## Number of layers required for a target minimum direct gap in PbO (P4/nmm)

We want to find the number of layers that brings the minimum direct gap of PbO (P4/nmm) to 2.13 eV, within 0.03 eV. The minimum direct gap is calculated with rVV10, using Quantum ESPRESSO. The available settings are limited to 1, 2, 3 and 4 layers, and no runs are possible between or beyond them.

Starting at 1 layer, the calculation gives 2.47 eV.

The starting setting sat at the edge of what is available, and the value it produced is too high. That leaves only settings on one side. Running 2 layers next gives 2.11 eV.

That is within the accepted range of the target, so the search finishes here.